Target: a volume per atom of 11.47 Å³ for LuNbSiGeO8 (I-4m2), within 0.02 Å³, reached by adjusting the pressure. Each run is a PBE calculation in VASP 6.6.1. No settings other than 0, 2, 4 and 8 GPa are available for runs.

The first run is made at 0 GPa. Result: 11.60 Å³. The value so far is too high. Since pressure lowers the volume per atom, 2 GPa was run next. It gave 11.48 Å³. The target of 11.47 Å³ is met within the tolerance. The search is complete after two runs.